## Search over the pressure for a target minimum direct gap of Mg4Zn3O7 (R3m)

Calculations with PBEsol+D3 in SIESTA were used to establish the pressure at which Mg4Zn3O7 (R3m) attained a minimum direct gap of 2.514 eV, with a tolerance of 0.010 eV. The geometries used here were taken from earlier relaxations with PBE. The grid of settings comprised 0, 2, 4 and 8 GPa only.

The search began at 0 GPa, where the value was 2.260 eV. Since the result from the extreme setting used first was too low, all remaining candidates lay on one side of it. The run with 4 GPa followed and yielded 2.390 eV. A linear estimate from the last two runs placed the target near 7.8 GPa, so the next run was made at 8 GPa, the closest available setting. It gave 2.511 eV. The value was within the tolerance, and the search was complete after three runs.